# Selection from crystals that contain lead by effective hole mass

The search covers 8 crystals that contain lead, with a target effective hole mass of 1.000 mₑ and a tolerance of 0.030 mₑ. The effective hole mass of one candidate at a time is calculated with PBEsol in VASP 6.6.1. Values of minimum direct gap for all candidates are available from previous calculations:

```
candidate,structure,minimum direct gap (eV)
Zr2HfPb3O9,P3m1,3.0
Ba3Nb2PbO9,P-3m1,2.1
HfSnPb2O6,P4/m,2.3
Pb2P2O7,P2_1/c,3.8
ZrHfTiPb3O9,P3m1,2.8
CsPbCl3,cubic perovskite,1.8
TiSiPb2O6,Fm-3m,1.8
CsLiPb2Br6,P4/mmm,1.5
```

The choice of candidates follows a trend seen in earlier results for crystals that contain lead, where a larger minimum direct gap mostly goes with a larger effective hole mass.

First, TiSiPb2O6 is calculated. Its effective hole mass is 0.431 mₑ.

This is below the target, so the next candidate has a larger minimum direct gap: Zr2HfPb3O9, with a minimum direct gap of 3.0 eV. It gives 0.847 mₑ.

The result is too low. The next candidate, Pb2P2O7, has a larger minimum direct gap (3.8 eV) and gives 0.999 mₑ.

The search ends here, since this crystal meets the target within the tolerance.